The question addressed here is which of 14 crystals that contain sulfur has a density of 3.281 g/cm³, within 0.200 g/cm³. The density is calculated for one candidate at a time with PBEsol in the unnamed code. The following table lists the candidates together with their mean atomic mass, which is already known.

```
candidate	structure	mean atomic mass (u)
Pb2TeS	Pm	143.51
In2TeS2	I4_1md	84.27
PbSeS	P4/mbm	106.08
Na2In3AgS6	C2/m	57.56
In2SeS2	Cc	74.55
ZnCd2S3	P3m1	64.40
Lu2S3	R-3c	89.22
LiCuS	P-42m	34.18
K2GaInS4	I-4	48.87
HgSnPb2S4	P2/m	107.74
In4Se3S	Pm	91.03
LaNbS4	C2/c	60.01
GeBi2Te2S2	Imm2	115.70
FeSO4F	C2/c	24.41
```

In crystals that contain sulfur, a higher mean atomic mass has usually been associated with a higher density. This observation, limited to crystals that contain sulfur, guides the order in which candidates are examined. The initial candidate, PbSeS, gives a value of 7.176 g/cm³. The value lies above the target. The next candidate is therefore LiCuS, with a lower mean atomic mass of 34.18 u, and its calculation yields 4.092 g/cm³. As the result is too high, FeSO4F is chosen next, its mean atomic mass of 24.41 u being lower. It produces 3.363 g/cm³. With this value the search is complete, as this crystal meets the requirement.